# Pressure needed for a given change in volume per atom in Sb2TeS2 (I4/mmm)

At what pressure is the change in volume per atom of Sb2TeS2 (I4/mmm) equal to -4.94 %, within 0.30 %? r2SCAN calculations in VASP give the answer. Runs are possible only at the following settings: 1.5, 3, 4.5 and 6 GPa.

First run: 6 GPa, result -8.95 %.

Starting at the extreme setting left a value that is too low. Every remaining setting lies on one side. The next run uses 3 GPa and gives -5.14 %. This meets the target of -4.94 % within the tolerance, and the search ends after two runs.